You wanted to know what pressure brings the change in volume per atom of In2PI (P3m1) to −4.764 %, give or take 0.400 %. I ran PBE+D3(BJ) calculations in GPAW 26.7.0 to find out. The set-up only allows runs at 1.5, 3, 4.5 and 6 GPa, so I can't check any intermediate values.

To begin with I did a run at 6 GPa and got −13.447 %.

The opening run took the setting at one limit of the range and fell short. Every remaining candidate therefore lay on one side, and 3 GPa came next, giving −8.406 %.

A linear estimate from the last two points puts the target at roughly 0.8 GPa, so the next run was at 1.5 GPa, the closest available setting, giving −4.854 %.

That falls within the tolerance, so no further runs were needed.